### Which of the crystals of three elements has the wanted mean nearest-neighbour distance

The aim is to find, among 12 crystals of three elements, a crystal whose mean nearest-neighbour distance is 2.1162 Å, to within 0.0200 Å. Candidates are calculated one after the other using r2SCAN in the unnamed code.

Each candidate's mean atomic mass is already available, as listed here.

| candidate | structure | mean atomic mass (u) |
|---|---|---|
| In5Sb2P3 | I-4m2 | 91.1 |
| In4SeS3 | Pm-3m | 79.3 |
| AgTcO4 | I4_1/a | 44.8 |
| Mg2VO3 | C2/m | 24.6 |
| SrMgO2 | Pnma | 36.0 |
| Ga2Ni6B | P-62m | 55.8 |
| Ba6Ni5S15 | R32 | 61.5 |
| NbMo3N4 | P-6m2 | 54.6 |
| HfTiGe2 | P4/mmm | 92.9 |
| WSiGe | I4mm | 94.9 |
| SrNiS3 | P6_3/mmc | 48.5 |
| CuPSe | Pnma | 57.8 |

As a guide, earlier results show that crystals of three elements with a higher mean atomic mass mostly have a larger mean nearest-neighbour distance.

The first candidate is SrNiS3, and its mean nearest-neighbour distance comes out as 2.4595 Å. Since the result is above the target, a crystal with a lower mean atomic mass comes next. Mg2VO3, at 24.6 u, gives 2.0870 Å. Too low. Moving to a higher mean atomic mass, the next choice is SrMgO2 (36.0 u), which yields 2.1236 Å. This crystal is within the tolerance, and the search is complete.